This search seeks the biaxial strain in the (0001) plane for which YB2 (P6/mmm) has a c-axis product of resistivity and mean free path of 15.28 ×10⁻¹⁶ Ω m², with a tolerance of 0.05 ×10⁻¹⁶ Ω m². Each run is an r2SCAN calculation performed in the unnamed code. Calculations are available only at the following settings: -3.6, -2.4, -1.2 and 0 %.

The initial setting is -2.4 %. This gives 14.39 ×10⁻¹⁶ Ω m². The result lies below the target. To establish which way to proceed, the calculation is repeated at 0 %, with the result 15.29 ×10⁻¹⁶ Ω m². This is within the tolerance around the target, and no further runs are needed. The search required two runs in total. An interpolation between runs places the exact value of 15.28 ×10⁻¹⁶ Ω m² at approximately -0.03 %.